Search among crystals that contain tin for a target formation energy

Among 11 crystals that contain tin, one with a formation energy of −1.590 eV/atom within 0.050 eV/atom is sought. PBE+D3(BJ) calculations in VASP 6.6.1 treat one candidate at a time.

For each candidate, the mean nearest-neighbour distance is known from earlier calculations:

| candidate | structure | mean nearest-neighbour distance (Å) |
|---|---|---|
| VSnSe4 | P2/m | 2.54 |
| MgSn3O4 | Amm2 | 2.11 |
| ZrHf2SnSe8 | P2/m | 2.68 |
| ZnSnO3 | R-3 | 2.04 |
| SnS2 | Imma | 2.52 |
| ZrTi2SnS8 | C2/m | 2.49 |
| CdSn5O6 | Pm | 2.18 |
| Hf2Sn2Te3Se2S3 | Pm | 2.65 |
| VSn2Se3S3 | Cm | 2.50 |
| SnO | P4/nmm | 2.24 |
| SnTeSe | P6_3mc | 2.93 |

Earlier results for crystals that contain tin show that those with a larger mean nearest-neighbour distance mostly have a higher formation energy. This trend guides the choice of candidates, and it applies only to crystals that contain tin.

The search begins with CdSn5O6, whose formation energy comes out at −1.267 eV/atom. This is too high, so a crystal with a smaller mean nearest-neighbour distance is next: ZnSnO3, with 2.04 Å. It gives −1.618 eV/atom. This crystal is the one sought, and the search ends after two runs.